Selecting from crystals of three elements by effective electron mass

Among 11 crystals of three elements, we looked for an effective electron mass of 0.20 mₑ, within 0.03 mₑ. The effective electron mass was computed with PBE in CP2K 2026.2 for one candidate at a time. Structural relaxation had been done with PBEsol before these calculations.

Earlier calculations give the band gap of every candidate. These values are listed below.

| candidate | band gap (eV) |
|---|---|
| MgSc2O4 (spinel) | 3.94 |
| SiGe5N8 (I-4) | 2.30 |
| Mg5TeSe4 (I-4m2) | 1.90 |
| LaYO3 (P3m1) | 4.06 |
| Mg4CdS5 (I-4m2) | 2.72 |
| Zr3HfO8 (P1) | 3.77 |
| Lu2MgO4 (I4/mmm) | 3.32 |
| ZnSiO3 (R32) | 3.22 |
| BPSe4 (I-4) | 0.95 |
| YGaO3 (R32) | 3.24 |
| MgZn7S8 (Pm) | 2.31 |

The choice of candidates followed a trend from earlier results for crystals of three elements. In these, the band gap and the effective electron mass mostly rise together.

The first calculation, for MgSc2O4, gives 0.90 mₑ. To lower the result, we chose SiGe5N8, whose band gap is smaller (2.30 eV). This gives 0.26 mₑ. The value is too high. The next candidate, Mg5TeSe4, has a smaller band gap of 1.90 eV and gives 0.19 mₑ. This is the crystal that was sought.